Goal: the pressure at which the density of CaGa2 (P6_3/mmc) reaches 4.786 g/cm³, within 0.009 g/cm³. Calculations use PBE in the unnamed plane-wave code. Calculations can be done for 0, 0.5, 1 and 2 GPa and for no other settings.

At 1 GPa, the first calculation gives 4.700 g/cm³.

The value so far is too low. It is known that pressure raises the density. So the next setting is 2 GPa. It gives 4.789 g/cm³. The target was 4.786 g/cm³. This result is within the tolerance. No further runs are needed.